Adjusting the lattice parameter a of La2Zn6Ge3 (P-62m) by share of Ge replaced by Sn

We want to find the share of Ge replaced by Sn at which the lattice parameter a of La2Zn6Ge3 (P-62m) comes to 7.68 Å, to within 0.02 Å, and use r2SCAN calculations in VASP for this purpose. The calculations can only be run at the following settings: 0, 33.3, 66.7 and 100 %.

Our first run is at 33.3 %. It gives 7.79 Å.

That is too high, and a single run does not show which way to move, so a second run follows at 0 %. It gives 7.68 Å.

Since this lies within the tolerance, no further runs are needed. In total the search took two runs.